# Which of the crystals that contain carbon meets a target elastic constant C12?

Among 9 crystals that contain carbon, we seek one with an elastic constant C12 of 192.3 GPa to within 5.0 GPa, calculating the elastic constant C12 with PBEsol in VASP 6.6.1 for one candidate at a time.

The volume per atom of each candidate, known from earlier calculations, is listed below.

| candidate | volume per atom (Å³) |
|---|---|
| LaAl3C3 (P6_3/mmc) | 13.304 |
| HfNbC2 (P4/mmm) | 11.556 |
| HfSiC2 (P-4m2) | 12.932 |
| Sc3C2I (P-3m1) | 16.506 |
| ZrMoC2 (P-6m2) | 11.186 |
| Hf2CO (P-3m1) | 11.859 |
| TiSi3C4 (P3m1) | 10.972 |
| HfMoC2 (P4/mmm) | 11.073 |
| MgCdC2O6 (R-3) | 10.299 |

For crystals that contain carbon, earlier data suggest that the elastic constant C12 is mostly lower where the volume per atom is larger, which is used to direct the search.

We begin with HfMoC2, for which the elastic constant C12 is 246.5 GPa. The result is above the target, so HfSiC2, with a larger volume per atom of 12.932 Å³, is calculated next and gives 64.8 GPa. From a linear estimate through the last two points, the target should lie at a volume per atom of approximately 11.628 Å³. We therefore calculate HfNbC2 (11.556 Å³), the nearest remaining candidate, obtaining 193.1 GPa. Agreement with 192.3 GPa is achieved within the tolerance, identifying this crystal as the one sought.